Screening of crystals of three elements for shear modulus

For 12 crystals of three elements, the question is which one reaches a shear modulus of 172.7 GPa within 4.0 GPa. One candidate after another is calculated with LDA, using VASP.

The following table lists the mean nearest-neighbour distance of each candidate, known from earlier calculations.

| candidate | structure | mean nearest-neighbour distance (Å) |
|---|---|---|
| HfSeS | P3m1 | 2.552 |
| Li2AlPd | F-43m | 2.588 |
| HfRhBi | half-Heusler | 2.728 |
| Li2MgIn | Heusler | 2.828 |
| LaScO3 | P-6m2 | 2.190 |
| SiGeO4 | Cmmm | 1.797 |
| GaAlN2 | P-4m2 | 1.896 |
| CuSbCl4 | P2/m | 2.463 |
| PtMoSi | half-Heusler | 2.530 |
| Be2CuAs2 | P-3m1 | 2.273 |
| FeNiS4 | P2/m | 2.184 |
| AlInO3 | C2/m | 1.911 |

Earlier results for crystals of three elements show that those with a larger mean nearest-neighbour distance mostly have a lower shear modulus, and this guides the choice.

1. For the first candidate, HfRhBi, the shear modulus comes out as 58.4 GPa.
2. A smaller mean nearest-neighbour distance is needed after this low result, and GaAlN2, at 1.896 Å, is calculated next, giving 116.6 GPa.
3. This is too low, so a crystal with a smaller mean nearest-neighbour distance comes next: SiGeO4, whose mean nearest-neighbour distance is 1.797 Å. It gives 173.3 GPa.

This crystal is therefore the one sought, and the search ends.